### MgSe (zinc blende) and the shear strain between [001] and [110] needed for a target minimum direct gap

To find where the minimum direct gap of MgSe (zinc blende) comes to 3.56 eV, within 0.01 eV, we vary the shear strain between [001] and [110] and calculate each setting with HSE06 in the unnamed code. Only the settings 0, +1.12, +2.25 and +3.38 % are available for calculation.

The first run, at +3.38 %, gives 3.49 eV. No setting lies past the first one, and that first run gives a value that is too low. The search therefore turns to the remaining side and tries +1.12 %, which produces 3.57 eV. That meets the target of 3.56 eV within the tolerance, so no further runs are needed.